# The share of La replaced by Y at which KLaTe2 (R-3m) reaches a given band gap

Let us ask at what share of La replaced by Y the band gap of KLaTe2 (R-3m) equals 1.12 eV, allowing a tolerance of 0.02 eV. The answer comes from calculations with PBEsol, made in VASP. Calculations are available only at the following settings: 0, 33.3, 66.7 and 100 %.

The search starts at 66.7 %, where the calculation gives 1.28 eV. That lies above the target, but from one point we cannot yet tell the direction. A second run at 0 % gives 1.52 eV. The step was in the wrong direction. A run on the other side, at 100 %, gives 1.13 eV. This is close enough to the target, and no further run is needed.